This search runs through 13 crystals of space group R-3m, one calculation at a time, until one has a band gap of 4.74 eV, within 0.08 eV. All calculations use WC in SIESTA.

Here is the formation energy for each candidate, as found in earlier calculations.

```
candidate   formation energy (eV/atom)
NiRu                              0.17
Ti2AlC                           -0.75
CuCrO2                           -1.51
LiSbSe2                          -0.70
RbBiO2                           -1.39
NiCuO2                           -0.76
Zr2TiNb2N5                       -1.87
Si7C                              0.43
LiBiO2                           -1.40
NaBiO2                           -1.38
Ba2MgB2O6                        -2.96
Ba2SO                            -2.53
KBiO2                            -1.42
```

Earlier results for crystals of space group R-3m show that those with a higher formation energy mostly have a smaller band gap. This trend guides the choice among the candidates.

First in line is Zr2TiNb2N5, with a result of 0.00 eV. Too low, so we move to a lower formation energy. The choice is Ba2MgB2O6, whose formation energy is -2.96 eV/atom, and its result is 4.76 eV. The target of 4.74 eV has now been reached closely enough, and this crystal ends the search after two runs.